Locating a target Young's modulus within crystals of space group Pm

SevenNet-0 calculations in SevenNet are used to identify, among 11 crystals of space group Pm, a crystal whose Young's modulus equals 82.20 GPa within 3.00 GPa. One candidate is calculated at a time. The mean nearest-neighbour distance of each candidate, as known from earlier calculations, is listed in the following table.

<table>
<tr><th>candidate</th><th>mean nearest-neighbour distance (Å)</th></tr>
<tr><td>PdIrSiGe</td><td>2.4439</td></tr>
<tr><td>Mg3Zn2CdS6</td><td>2.4162</td></tr>
<tr><td>Si5Ge8Sn6C</td><td>2.4424</td></tr>
<tr><td>Mg7HgTe8</td><td>2.8145</td></tr>
<tr><td>Al2Ga2Sb3P</td><td>2.5323</td></tr>
<tr><td>ZrTi2NiSi4</td><td>2.4198</td></tr>
<tr><td>Si3Ge2SnC2</td><td>2.0497</td></tr>
<tr><td>YAl4Ga4InN10</td><td>2.1007</td></tr>
<tr><td>ZrHf2Ti3Al2Ni</td><td>2.6856</td></tr>
<tr><td>NiAg4PdSn2</td><td>2.8300</td></tr>
<tr><td>Ni3PdSiGe3</td><td>2.3759</td></tr>
</table>

Candidates are selected on the basis that, for crystals of space group Pm, earlier results mostly link a larger mean nearest-neighbour distance with a lower Young's modulus.

The first candidate, Mg3Zn2CdS6, yields a Young's modulus of 60.82 GPa.

A smaller mean nearest-neighbour distance is sought next because the value is too low, and Ni3PdSiGe3, with a mean nearest-neighbour distance of 2.3759 Å, gives 83.52 GPa.

The target of 82.20 GPa is thus met by this crystal, and no further candidates were examined.